This section searches 15 crystals that contain tellurium for one whose density equals 8.56 g/cm³, allowing a deviation of 0.10 g/cm³. Each candidate is calculated separately in tblite with GFN1-xTB. The following table lists the known mean atomic mass of each candidate.

```
candidate            mean atomic mass (u)
CdPb3Te2Se2 (R3m)                  143.39
W2Mo2TeSe7 (P3m1)                  103.33
Be4CdTe5 (I-4m2)                    78.65
BiTe (P6_3/mmc)                    168.29
BeTe (zinc blende)                  68.31
ZnPb3Te2Se2 (R3m)                  137.52
Pb2TeSe (P4/mmm)                   155.24
W4TeS7 (P3m1)                       90.62
W2Mo2TeSe7 (Pm)                    103.33
WMo3TeSe7 (P3m1)                    96.01
ZnPb3Te3Se (P4/mmm)                143.59
BiTe (zinc blende)                 168.29
Be6Te5Se (Cm)                       64.25
Be4TeSe3 (P-43m)                    50.07
W2Mo2TeS7 (P3m1)                    75.97
```

Earlier results for crystals that contain tellurium show that those with a higher mean atomic mass mostly also have a higher density. This tendency guides the choice of candidates here. For Be6Te5Se, the first crystal considered, the density comes out as 5.15 g/cm³. To raise the result, a candidate with a higher mean atomic mass is selected, namely ZnPb3Te3Se (143.59 u). It yields 8.53 g/cm³. This crystal is therefore the one that was sought, and the search ends after two runs.